## Selecting one of the crystals of three elements by its maximum zone-centre phonon frequency without LO shift

To find which of 15 crystals of three elements has a maximum zone-centre phonon frequency without LO shift of 454 cm⁻¹ within 20 cm⁻¹, I calculated the candidates one by one with PW91 in VASP.

Earlier calculations provide the mean nearest-neighbour distance for each candidate, as listed in the following table.

| candidate | mean nearest-neighbour distance (Å) |
|---|---|
| RbBiO3 (cubic perovskite) | 2.35 |
| ZrHf3N4 (Pm-3m) | 2.28 |
| ScAl3N4 (Pm-3m) | 2.11 |
| CdZnS2 (P-4m2) | 2.42 |
| KNaO (half-Heusler) | 2.64 |
| NaLiC2 (Imm2) | 1.82 |
| HgCdSe2 (P-4m2) | 2.69 |
| MgZnSe2 (R-3m) | 2.71 |
| Nb2CuRu (P4/mmm) | 2.75 |
| CdHgS2 (P-4m2) | 2.58 |
| HfPtGe (half-Heusler) | 2.68 |
| ZrW3N4 (Pm-3m) | 2.21 |
| Si7Ge8Sn (P-4m2) | 2.45 |
| Na3LiBr4 (P-43m) | 2.69 |
| Si2GeSn (P3m1) | 2.49 |

Among crystals of three elements, a larger mean nearest-neighbour distance has mostly gone with a lower maximum zone-centre phonon frequency without LO shift in earlier results, and I chose candidates accordingly. The first candidate is Nb2CuRu, whose maximum zone-centre phonon frequency without LO shift comes out as 206 cm⁻¹. Because this is too low, I picked CdHgS2 next, with a smaller mean nearest-neighbour distance (2.58 Å). The calculation yields 264 cm⁻¹. From a linear estimate based on the last two results, the target corresponds to a mean nearest-neighbour distance near 2.02 Å. The closest remaining candidate is ScAl3N4, with 2.11 Å. Its result is 693 cm⁻¹. The last two results, joined by a straight line, point to a mean nearest-neighbour distance of about 2.37 Å. Among those left, RbBiO3 is closest, at 2.35 Å. It yields 461 cm⁻¹. The search therefore ends here, with this crystal as the one sought.